Selecting among films that contain selenium by ionisation energy

Which of 14 films that contain selenium has an ionisation energy of 5.355 eV, within 0.050 eV? We answer this by calculating the ionisation energy of one candidate after another with PBE in GPAW with local orbitals. The geometries entering these calculations had been relaxed with PBEsol. For each candidate, the band gap from earlier calculations is given below.

```
candidate       crystal structure                    film  band gap (eV)
NaBiSe2(11-20)                R3m                   4.9 Å            1.4
NaBiSeS(11-20)                R3m                   6.1 Å            0.7
Si5Se2O8(001)                   –  9 Å, Se at the surface            2.6
Cu2GeSe3(100)                Imm2                   4.0 Å            0.6
SnPbSe2(11-20)               R-3m                   4.3 Å            1.2
ZrHfSe4(100)                I-4m2                   5.3 Å            0.8
ZnSe(110)             zinc blende                  11.9 Å            1.8
Pb3TeSe2(010)              P2_1/m                   4.4 Å            1.4
InCuSe2(110)                I-42d                  10.2 Å            0.6
GaCuSe2(110)                I-42d                   9.8 Å            1.1
GaCuSeS(010)                   Cc                   7.7 Å            1.3
Cd2TeSe(11-20)               P3m1                   6.7 Å            1.8
OsSbSe(010)                P2_1/c                  12.6 Å            0.2
PbSe(001)               rock salt                   6.1 Å            1.2
```

Earlier results for films that contain selenium link a larger band gap to a higher ionisation energy in most cases, and the candidates are chosen accordingly.

The calculation begins with NaBiSeS(11-20) and yields 4.631 eV. To raise the result, we select NaBiSe2(11-20), with a larger band gap of 1.4 eV. Its value is 5.324 eV. This crystal is therefore the one sought, found after two runs.